Search for a prescribed volume per atom among crystals of space group P6_3/mmc

Which of 10 crystals of space group P6_3/mmc has a volume per atom of 14.5 Å³, within 0.4 Å³? We calculate the volume per atom one candidate at a time with PBE in VASP 6.6.1. The table gives the known mean atomic mass of every candidate.

| candidate | mean atomic mass (u) |
|---|---|
| AuCl | 116.21 |
| ScZnAu | 102.44 |
| TbDyNi2Sb2 | 113.72 |
| PbSbO2 | 90.24 |
| YCo2Si | 58.71 |
| Na2Co3Au | 69.96 |
| NdVGe3 | 82.61 |
| AlCuO2 | 30.63 |
| V2Ni3Sb4 | 85.00 |
| HfSi | 103.29 |

Earlier results for crystals of space group P6_3/mmc show that a higher mean atomic mass mostly goes with a larger volume per atom, which guides the choice.

1. We start with AuCl, whose volume per atom comes out as 30.8 Å³.
2. To lower the result, the next candidate has a lower mean atomic mass: AlCuO2 at 30.63 u, yielding 10.3 Å³.
3. Too low. A higher mean atomic mass is needed, so YCo2Si (mean atomic mass 58.71 u) is calculated, giving 14.4 Å³.

With this result, the crystal matching 14.5 Å³ is found.